# Mean nearest-neighbour distance of TaNbP4 (Cm) as a function of thickness of a film with (010) faces

This record follows a search for the thickness of a film with (010) faces that brings the mean nearest-neighbour distance of TaNbP4 (Cm) to 2.4257 Å, within 0.0010 Å. All runs used PET-OMat-S in UPET 0.3.1. Results can be looked up for the settings 4.9, 6.5, 8.1 and 9.7 Å, but not for any intermediate setting.

The search begins with a run at 9.7 Å. The result is 2.4296 Å. With the first run at the edge of the range and its value too high, there is just one direction left. We continue with 6.5 Å and obtain 2.4006 Å. Since the results at 6.5 Å and 9.7 Å bracket the target, we try 8.1 Å, which lies between them, and get 2.4259 Å. The result lies within the tolerance, and no further runs are needed.